**Search over strain along [001] under uniaxial stress for a target maximum zone-centre phonon frequency without LO shift in WO3 (ReO3 type)**

At which strain along [001] under uniaxial stress does the maximum zone-centre phonon frequency without LO shift of WO3 (ReO3 type) come to 639.75 cm⁻¹, within 10.00 cm⁻¹? The question was answered with PBEsol calculations carried out in VASP 6.6.1. Runs are available at -4.5, -3, -1.5 and 0 % and at no other settings, which means the setting in question can only be one of these.

The search begins at 0 %, where the result is 582.19 cm⁻¹. With the first run placed at an extreme setting and its result too low, the remaining choices all lay on one side of it. The search therefore continued with -3 %, and the result there was 718.39 cm⁻¹. Drawing a straight line through the two most recent points puts the target at roughly -1.3 %, and the run at -1.5 %, the nearest available setting, yields 645.02 cm⁻¹. This lies within the tolerance, so the search ends here after three runs.

Taken together, the runs described above are summarized below in the order of their execution.

```json
[
  {"strain (%)": 0, "max. phonon at Γ, no LO shift (cm⁻¹)": 582.19},
  {"strain (%)": -3, "max. phonon at Γ, no LO shift (cm⁻¹)": 718.39},
  {"strain (%)": -1.5, "max. phonon at Γ, no LO shift (cm⁻¹)": 645.02}
]
```